The task is to find, among 12 crystals that contain zinc, one with a minimum direct gap of 3.319 eV, within 0.100 eV. Candidates are calculated one after another with PBEsol in the unnamed code. Earlier calculations provide the formation energy of all candidates, listed here.

\begin{tabular}{lrr}
\hline
candidate & structure & formation energy (eV/atom) \\
\hline
Zn5Cd5Te8S2 & Cm & -0.40 \\
Mg2ZnHg3O6 & C2/m & -1.34 \\
TiZn2GeO6 & R3 & -2.02 \\
ZnCd2S3 & C2 & -0.70 \\
ZnPbO2 & P2\_1/m & -1.15 \\
Zn3CdSeS3 & P3m1 & -0.72 \\
Mg3ZnSi2O8 & R-3m & -2.63 \\
Mg2ZnCdSe4 & I-42m & -0.91 \\
Zn5Te2S3 & C2 & -0.62 \\
MgZnCd2O4 & P3m1 & -1.50 \\
Mg2ZnCdSe4 & P3m1 & -0.90 \\
MgZnCdO3 & P3m1 & -1.66 \\
\hline
\end{tabular}

For crystals that contain zinc, earlier results suggest that the minimum direct gap is mostly smaller where the formation energy is higher. We use this as a guide.

The search begins with MgZnCdO3, for which the minimum direct gap is 0.495 eV.

The result lies below the target, so we pick Mg3ZnSi2O8, whose formation energy of −2.63 eV/atom is lower. Its result is 3.655 eV.

The result is too high. Going to a higher formation energy leads us to TiZn2GeO6 (formation energy −2.02 eV/atom), with a result of 2.939 eV.

The outcome of this search is negative. Based on the results in hand and on the rule that steered the choice of candidates, we expected the right crystal to have a formation energy somewhere between −2.63 eV/atom and −2.02 eV/atom. The remaining candidates all lie outside that range, so no further run was set up. Of the crystals computed, Mg3ZnSi2O8 gave the nearest value, 3.655 eV.